The search looks for the biaxial strain in the (010) plane that brings the density of Cu3Sn (Pmmn) to 9.38 g/cm³ within 0.01 g/cm³, using PBEsol calculations in the unnamed code. Only the settings -3.6, -2.4, -1.2 and 0 % are available for runs.

At 0 %, the first calculation gives 9.29 g/cm³. The current value is too low. Since stretching a crystal usually lowers its density, the next run uses -2.4 %, which gives 9.46 g/cm³. Drawing a straight line through the last two runs puts the target at about -1.3 %. The run at -1.2 %, nearest to it, gives 9.37 g/cm³. This meets the target 9.38 g/cm³ within the tolerance. The search ends here, after three runs.